The aim here is to find the pressure at which Sb2Te3 (R-3m) has a lattice parameter a of 4.35 Å, within 0.01 Å. The lattice parameter a was calculated with PBE+D3 in CP2K. Runs could be performed only at 0, 2, 4, 6 and 8 GPa.

At 4 GPa, the first calculation yields 4.27 Å. At this point the value is too low. It is known that pressure usually shortens the lattice parameters. Following this, we chose 0 GPa, which gives 4.36 Å. The result falls within the tolerance, which completes the search after two runs. By interpolation between the runs, the exact value of 4.35 Å corresponds to about 0.44 GPa.